A search of crystals of space group I4/mmm by maximum zone-centre phonon frequency without LO shift

Among 14 crystals of space group I4/mmm, one with a maximum zone-centre phonon frequency without LO shift of 146.57 cm⁻¹ is wanted. Results within 20.00 cm⁻¹ count as a match. The maximum zone-centre phonon frequency without LO shift comes from PBE+D3(BJ) calculations in VASP 6.6.1, done for one candidate after another. The next table shows one value per candidate. It is the volume per atom, taken from earlier calculations.

```
candidate  volume per atom (Å³)
CdBi2                     27.89
Pt3Te2                    20.57
Al2Cu                     14.02
WAs2                      17.41
SnF4                      13.80
WSi2                      13.26
LaI2                      34.73
PbF4                      15.37
PdP2                      14.48
GeF4                      12.69
WP2                       13.30
TaAs2                     16.30
CuSn2                     20.90
CuBi2                     23.93
```

Among crystals of space group I4/mmm, a larger volume per atom mostly goes with a lower maximum zone-centre phonon frequency without LO shift. This is known from earlier results. It helps us choose the next candidate. The search begins with LaI2. Its maximum zone-centre phonon frequency without LO shift is 125.49 cm⁻¹. The last result is below the target. So I looked for a smaller volume per atom. CdBi2 has a volume per atom of 27.89 Å³ and gives 98.88 cm⁻¹. The result for CdBi2 moved away from the target, against the rule of thumb. So the volume per atom is not all that counts. The search continues. Since the value is too low, the search moves to a smaller volume per atom. The next candidate is CuSn2, with 20.90 Å³. It gives 134.00 cm⁻¹. This crystal meets the target. No further candidates need to be checked.